Determination of the biaxial strain in the (110) plane at which AlSb (zinc blende) attains a prescribed minimum direct gap

Calculations with PBE, performed in Quantum ESPRESSO, are used to find the biaxial strain in the (110) plane that brings the minimum direct gap of AlSb (zinc blende) to 0.981 eV within 0.030 eV. Only the settings -1.5, 0, +1.5 and +3 % could be sampled in the runs.

A first run at 0 % gives 1.258 eV. With the value too high and the direction of change not yet known, a second setting, -1.5 %, is tried. This gives 1.319 eV. The result moved away from the target, and the search is continued in the opposite direction at +3 %, where 0.686 eV is obtained. A straight line through the last two results reaches the target at about +0.9 %. The nearest available setting, +1.5 %, gives 0.978 eV. Since the deviation from 0.981 eV is within the tolerance, this setting was accepted and the search was terminated after four runs.